Which share of Ni replaced by Co brings the lattice parameter a of Ni3Sn2S2 (R-3m) to 5.372 Å? We accept anything within 0.006 Å. To find out, we run PBEsol in VASP 6.6.1. Nothing between the listed points is computed. The available settings are 0, 33.3, 66.7 and 100 %.

The first run is at 66.7 %. It gives 5.323 Å.

This falls short. One run cannot show the direction, so we check 100 %. It gives 5.291 Å.

That step went the wrong way. So we go to the other side, to 0 %. It gives 5.421 Å.

Use the last two points for a linear estimate. That gives about 38 %. The available setting nearest to it is 33.3 %, with 5.376 Å.

This meets the target 5.372 Å within the tolerance. No more runs are needed.